The question is which of 14 crystals that contain yttrium has a density of 6.6 g/cm³, within 0.1 g/cm³. The density is calculated for one candidate at a time with PBEsol in the unnamed plane-wave code. For all candidates the mean atomic mass is available in advance. It is listed below.

```
candidate,mean atomic mass (u)
Y3InN4 (C2/m),54.7
Y2MnFeO6 (P-6m2),38.5
YNbCd2O6 (Fm-3m),50.3
YNbC2 (R-3m),51.5
Y3InO (Pm-3m),79.5
YAl2 (cubic Laves),47.6
YTaO4 (P4/nbm),55.6
Y3Sc4N7 (R3m),38.9
LaLuY2O6 (I-42m),58.8
YNbMo2 (P2/m),93.4
Y3CdN (Pm-3m),78.6
Y2MnCo2Ni (Pmna),68.2
YZrHf2 (Pmm2),134.3
YSc2AlN4 (Cm),32.7
```

Earlier results for crystals that contain yttrium show that those with a higher mean atomic mass mostly have a higher density. This guides the choice of the next candidate.

The first calculation, for Y2MnFeO6, yields a density of 5.2 g/cm³.

Since the value is too low, the search moves to a higher mean atomic mass and takes Y2MnCo2Ni (68.2 u), which yields 7.7 g/cm³.

A linear estimate from the last two results puts the target near a mean atomic mass of 55.1 u. The closest remaining candidate is Y3InN4, with 54.7 u, which yields 6.5 g/cm³.

With this result the search among the crystals is complete, after three runs.